AlF3 (ReO3 type): finding the biaxial strain in the (001) plane that gives the wanted strain normal to the plane

The question here is which biaxial strain in the (001) plane brings the strain normal to the plane of AlF3 (ReO3 type) to 0.22 %, within 0.04 %. I ran WC in SIESTA to find it. The available runs cover -2, -1, +1 and +2 % and nothing in between.

At −2 % the result is 0.40 %.

At this point the value was too high, and it is known that a crystal that is stretched in a plane usually gets thinner across it. Following that, I tried −1 %, which gave 0.22 %.

This lies close enough to the target of 0.22 %, and I stopped after two runs.